Tuning the electron affinity of WMoTe4 (single layer) by biaxial strain in its plane

This section reports on a search for the biaxial strain in its plane at which WMoTe4 (single layer) attains an electron affinity of 3.60 eV, with a tolerance of 0.02 eV. All runs use PBE in CP2K 2026.2. The available settings are limited to -1.6, -0.8, 0, +0.8 and +1.6 %, and calculations at intermediate values are not possible.

The initial run was made at 0 % and produced 3.70 eV. As the value is too high and the direction of the dependence is not yet known, a second run followed at +0.8 %, with the result 3.80 eV. A straight line through the last two runs reaches the target at about -0.80 %. The nearest available setting is -0.8 %, which gave 3.61 eV. The result is within the tolerance, so no further runs are required.